Goal: a shortest interatomic distance of 2.724 Å for CuAu (P4/mmm), within 0.001 Å, by adjusting the biaxial strain in the plane normal to [001]. All runs use PBE in the unnamed plane-wave code. In this workflow I am limited to the settings -3, -2.5, -2, -1.5, -1, -0.5, 0, +0.5, +1, +1.5, +2, +2.5 and +3 %.

I start at −3 %, which gives 2.746 Å.
Because the first run, at the end of the range, gave a value that was too high, I could only move in one direction. I chose −2 % and obtained 2.740 Å.
A linear estimate from the last two runs puts the target near +0.67 %, so I run at +0.5 %, the closest setting available. It gives 2.724 Å.
With that, the target is met and no further runs are needed.